For Ag5Cl4F (I4/mmm), the aim is a minimum direct gap of 1.912 eV, within 0.010 eV. The biaxial strain in the (001) plane is varied, and each setting is calculated with GFN1-xTB in tblite 0.8.0. Calculations are available only at -1.2, 0, +1.2 and +2.4 %.

Starting at +1.2 %, the calculation returns 1.992 eV. Since the value is too high and one run gives no trend, a further run follows at -1.2 %. It gives 1.833 eV. Fitting a straight line through the last two runs suggests about 0.0 %. At 0 %, the nearest available setting, the value is 1.912 eV. The target of 1.912 eV is thus met within the tolerance. The search ends after three runs.